We look for a formation energy of −0.525 eV/atom, within 0.100 eV/atom, among 13 crystals that contain tantalum. One crystal is calculated at a time. The method is LAK, and the program is VASP. Each candidate has a known mean atomic mass. These values are listed here.

| candidate | structure | mean atomic mass (u) |
|---|---|---|
| TaWN | P3m1 | 126 |
| Ta5NbSb2 | P-4m2 | 155 |
| K2TaNbO6 | Fm-3m | 45 |
| Ta2VMo3 | P4/mmm | 117 |
| TaRe | P4/nmm | 184 |
| TaHO3 | R-3c | 46 |
| HfTaC2 | P-6m2 | 96 |
| Ta2PC | P6_3/mmc | 101 |
| TaRuAs | half-Heusler | 119 |
| Ba2TaInO6 | Fm-3m | 67 |
| TiTaSiGe | Pm | 82 |
| LiTaCu2S4 | P-42m | 55 |
| TaNbAs4 | P2/m | 96 |

The choice of candidate relies on earlier results for crystals that contain tantalum. In those results, the formation energy is mostly higher where the mean atomic mass is higher.

For Ta5NbSb2, the first candidate, the formation energy is −0.165 eV/atom. This is too high. So a crystal with a lower mean atomic mass is next: TaWN, with 126 u. It gives −0.285 eV/atom. A straight line through the last two results puts the target at a mean atomic mass of about 68 u. Of the crystals left, Ba2TaInO6 comes nearest, with 67 u. It gives −3.072 eV/atom. The linear estimate for the mean atomic mass is about 121 u. Of the remaining crystals, TaRuAs is closest, at 119 u. The value is −0.527 eV/atom. This matches the target of −0.525 eV/atom within the tolerance. The search ends with this crystal.